# Choosing the thickness of a film with (100) faces that gives GaAlN2 (P-4m2) a wanted surface energy

The task is to find the thickness of a film with (100) faces that gives GaAlN2 (P-4m2) a surface energy of 2.289 J/m². The result may differ from the target by 0.003 J/m². Each run uses r2SCAN in VASP 6.6.1. The available settings are limited to 4.7, 7.9, 11 and 14.1 Å.

We begin with a run at 14.1 Å. This gives 2.279 J/m². The first run was made at a setting at one end of the range, and its value was too low, so only settings on one side remain. The next run therefore uses 11 Å, which gives 2.280 J/m². The last step helped but did not go far enough. The next run, at 4.7 Å, goes further. It gives 2.369 J/m². The target lies between the results at 4.7 Å and 11 Å. The next run is therefore at 7.9 Å, which lies between them. It gives 2.288 J/m². This is within the tolerance of the target. The search stops here.